We want the strain along [001] under uniaxial stress at which Mg3ZnO4 (P4/mmm) has a minimum direct gap of 5.459 eV, give or take 0.010 eV, and find it with G0W0@PBE in VASP. The crystal structures were relaxed beforehand with PBE. Only the settings -3.6, -2.4, -1.2 and 0 % are available for runs.

The search begins with a run at 0 %, giving 5.299 eV.

The first run used the setting at one end of the range, and its value came out too low. That leaves only the settings on one side, so -1.2 % is tried next. It gives 5.374 eV.

From a straight line through the last two runs, the target should lie near -2.6 %. A run at -2.4 %, the nearest setting on offer, gives 5.457 eV.

This meets the target of 5.459 eV within the tolerance, so no further runs are needed.

The runs mentioned on this page are tabulated below in the sequence they were done.

```
strain (%)  minimum direct gap (eV)
0                             5.299
-1.2                          5.374
-2.4                          5.457
```